Calculations with MACE-MPA-0 in MACE are used to find a suitable pressure for GePb5C4 (R3m). The target is a volume per atom of 20.58 Å³. The tolerance is 0.03 Å³. Calculations are restricted to the settings 0, 0.5, 1, 1.5 and 2 GPa.

The search starts at 0 GPa. The result is 21.01 Å³. The current value is too high. It is known that pressure lowers the volume per atom. The search therefore moves to 0.5 GPa, which gives 20.85 Å³. A linear estimate from the last two runs puts the target near 1.34 GPa. The closest setting that can be used is 1.5 GPa. It gives 20.57 Å³. The result matches the target of 20.58 Å³ within the tolerance. No further runs are needed.